Finding the right electronic permittivity among crystals of three elements

Here we search 10 crystals of three elements for an electronic permittivity of 4.75. The tolerance is 0.10. We calculate one candidate after the other with PBEsol in Quantum ESPRESSO. Here is the minimum direct gap of each candidate, as found in earlier calculations.

| candidate | structure | minimum direct gap (eV) |
|---|---|---|
| Al2CdS4 | I-4 | 2.85 |
| Sr2CaSe3 | P-3m1 | 2.67 |
| Cs4SeS4 | P-43m | 1.59 |
| CaSb2O6 | P-31m | 3.11 |
| AlHO2 | Pa-3 | 5.39 |
| Cs4ZnCl6 | Im-3m | 4.10 |
| Mg2GeO4 | spinel | 3.24 |
| Cs2ZrI6 | Fm-3m | 1.69 |
| Cs2SnF6 | Fm-3m | 5.72 |
| LiMgP | half-Heusler | 2.43 |

Earlier results give us a rule of thumb for crystals of three elements. When the minimum direct gap is larger, the electronic permittivity is mostly lower. This guides which candidate we try.

We start with Mg2GeO4. The result is 3.43. This is too low, so we go to a crystal with a smaller minimum direct gap. That is Cs2ZrI6, with 1.69 eV. Its result is 4.80. It meets the target within the tolerance. We have found our crystal.